The search covers 9 crystals that contain niobium, looking for one with a minimum direct gap of 3.2 eV, within 0.1 eV. Each candidate is calculated separately with LAK in VASP 6.6.1. The atomic positions and cell shapes were taken from PBEsol relaxations done beforehand.

The mean atomic masses of all candidates are known from the start:

| candidate | structure | mean atomic mass (u) |
|---|---|---|
| Na2TaNbO6 | R3 | 42 |
| K2TaNbO6 | P4/mmm | 45 |
| NbVIr2O8 | Imm2 | 55 |
| NbPb2SbO6 | Pmm2 | 73 |
| NbPb2BiO6 | Pmm2 | 81 |
| NbNO | I4_1md | 41 |
| LiNbO3 | R-3c | 30 |
| TaNb2BiO10 | P-4 | 53 |
| Li4YNbO6 | C2 | 25 |

Within crystals that contain niobium, earlier results link a higher mean atomic mass to a smaller minimum direct gap in most cases. That link steers the choice. We begin with K2TaNbO6. Its minimum direct gap comes out as 2.6 eV. The value is below the target, so the next choice is LiNbO3, with a lower mean atomic mass of 30 u, and it gives 3.2 eV. The value lies within the tolerance, which makes this crystal the answer to the search.